Which of 10 crystals that contain carbon has a Debye temperature of 358.48 K, within 10.00 K? Candidates are calculated one after another with SevenNet-0 in SevenNet 0.13.0. The following table gives the mean atomic mass of each candidate, known in advance.

| candidate | structure | mean atomic mass (u) |
|---|---|---|
| Ti4Ru2CN | P-3m1 | 52.45 |
| TiMoC | P3m1 | 51.94 |
| V2W3C5 | P-6m2 | 71.35 |
| Ta2NbC3 | Immm | 81.81 |
| HfWC | P3m1 | 124.78 |
| HfTi2C3 | Immm | 51.71 |
| Zr2SeC | P6_3/mmc | 68.36 |
| Hf2TiCN2 | P-3m1 | 74.15 |
| Nb3Al3C5 | P6_3/mmc | 38.16 |
| NbWC | P4/nmm | 96.25 |

The choice is guided by a trend seen in earlier results for crystals that contain carbon: as the mean atomic mass rises, the Debye temperature mostly falls.

1. HfWC is calculated first, giving 315.80 K.
2. This is too low, so a crystal with a lower mean atomic mass is taken next: NbWC, with 96.25 u. It gives 363.10 K.

With two runs made in total, this crystal is identified as the one sought.